We want to find the pressure at which Y2InN3 (P-3m1) has a lattice parameter a of 3.360 Å, within 0.004 Å. The runs are done with PET-MAD-S 1.6+D3(BJ) in UPET. Keep in mind that calculations are available only at 0, 5, 10 and 15 GPa, so the answer has to be one of these settings.

The calculation at 0 GPa comes out at 3.419 Å.

So far the result is too high. Recall that pressure usually shortens the lattice parameters. Following that, we try 10 GPa next and obtain 3.360 Å.

The target is met within the tolerance, and the search is complete.